Among 8 crystals of space group C2/m, we seek one whose density is 8.59 g/cm³ within 0.20 g/cm³, calculating candidates one by one with EAM in LAMMPS 22 Jul 2025.

The mean atomic mass of each candidate is already known and listed below.

```
candidate,mean atomic mass (u)
Fe2PdPt,103.3
WMo4,113.5
FeNi,57.3
Zr4Fe3Mo5,84.3
Ta3AlCo8,86.8
Co2Cu,60.5
CoCu4,62.6
Ag3W5,155.4
```

For crystals of space group C2/m, earlier results link a higher mean atomic mass with a higher density in most cases, which indicates where to look next.

The search opens with Ta3AlCo8, at 11.39 g/cm³. This is too high, so a crystal with a lower mean atomic mass is next: FeNi, with 57.3 u. It gives 8.42 g/cm³. This is the crystal that matches 8.59 g/cm³, found after two runs.